I look among 11 crystals that contain ruthenium for one with a density of 13.625 g/cm³, to within 0.200 g/cm³. Each candidate is calculated in turn with LDA in SIESTA. I already have the mean atomic mass for each of them:

```
candidate     structure  mean atomic mass (u)
NiRuGe         P6_3/mmc                  77.5
Nb2AgRu3           R-3m                  99.5
TaCo2Ru          P4/mmm                 100.0
Ru2SiGe          Pmn2_1                  75.7
TaCoIrRu           Pmmm                 133.3
Ni2Ru5Si2Ge2       P3m1                  74.9
TiRuBi2O6            R3                  66.3
NiCuRu             P3m1                  74.4
NiRu             P4/mmm                  79.9
AlRu2Mo         Heusler                  81.3
Al3Rh2Ru         P4/mmm                  64.6
```

I go by a trend from earlier results for crystals that contain ruthenium: the ones with a higher mean atomic mass mostly also have a higher density.

The first crystal I calculate is TaCoIrRu, with a density of 16.644 g/cm³. Since the value is too high, I pick TaCo2Ru, whose mean atomic mass is lower at 100.0 u. Result: 13.569 g/cm³. This is the crystal sought. Search finished after two runs.